# Search among crystals that contain calcium for a crystal with a specified effective electron mass

From 15 crystals that contain calcium, a crystal with an effective electron mass of 0.405 mₑ, within 0.020 mₑ, was sought. Each candidate was calculated individually with optB88-vdW in CP2K 2026.2. The band gap of each candidate, known from earlier calculations, is listed below.

```
candidate                  band gap (eV)
CaSnB2O6 (R-3)                     3.726
Ca2TaBiO6 (I4/m)                   2.737
CsCaF3 (cubic perovskite)          7.112
CaSnO2 (P4mm)                      1.507
Ca2ZnN2 (I4/mmm)                   0.707
CaF2 (fluorite)                    7.205
Ca2AsBr (P-6m2)                    1.017
SrCaZnN2 (Cmcm)                    0.810
SrCa2As2 (P-3m1)                   1.523
CaC2 (I4/mmm)                      1.492
CaLuScTe2Se2 (P2/m)                0.595
Ca6BiSbN2 (Fm-3m)                  0.383
CaSe (rock salt)                   2.037
CaCN2 (R-3m)                       3.518
CaPbTe2 (P4/mmm)                   1.176
```

Candidates were selected using the trend found earlier for crystals that contain calcium: a larger band gap mostly came with a larger effective electron mass. The first candidate was CaCN2, for which the effective electron mass came out as 0.607 mₑ. The next candidate, CaSe, was chosen for its smaller band gap of 2.037 eV, because the previous value was too high. It gave 0.394 mₑ. This crystal met the requirement, and the search ended after two runs.